## Biaxial strain in the (010) plane as a control on the in-plane stress of Ti4Si3Ge (Pmmm)

I now ask what biaxial strain in the (010) plane brings the in-plane stress of Ti4Si3Ge (Pmmm) to 1.6 GPa, allowing a tolerance of 0.4 GPa. To find out, I carried out a series of PET-OMat-S calculations in UPET 0.3.1. The available data are limited to the settings -2, -1, +1 and +2 %.

I started the search at −2 %, where the value comes out as −5.2 GPa. The search has so far produced a value that is too low. As more stretching needs more tensile stress, the setting to try next is −1 %. Its result is −2.5 GPa. The straight line through the previous two results meets the target near +0.5 %. I chose +1 % as the closest setting and obtained 1.8 GPa. I thus arrive at +1 %, where the value of 1.8 GPa satisfies the target of 1.6 GPa.

The following table gathers the runs described above in the order in which they were made.

```
strain (%)  in-plane stress (GPa)
−2                           −5.2
−1                           −2.5
1                             1.8
```